# Density of Fe5Co2NiPd2 (Amm2) as a function of strain along [100] under uniaxial stress

Here the density of Fe5Co2NiPd2 (Amm2) should come out at 9.301 g/cm³, within 0.005 g/cm³. The unknown is the strain along [100] under uniaxial stress. We search for it with PBEsol runs in VASP 6.6.1. Calculations can be run at -2, -1, 0, +1 and +2 %, and at no other setting.

We start at +2 %. The result is 9.267 g/cm³. So far the value is too low. Since stretching a crystal usually lowers its density, the search moves to 0 %. The result is 9.317 g/cm³.

On a straight line through the last two results, the target lies at about +0.6 %. At +1 %, the nearest available setting, we get 9.290 g/cm³. No setting meets the target. The settings 0 % and +1 % are neighbours, and 9.301 g/cm³ falls between their results. Both miss the tolerance. The nearer is +1 %, with 9.290 g/cm³. Linear interpolation puts the target at roughly +0.6 %.

The runs above are summarised in the table that follows, in the order in which they were made.

```
strain (%)  density (g/cm³)
2                     9.267
0                     9.317
1                     9.290
```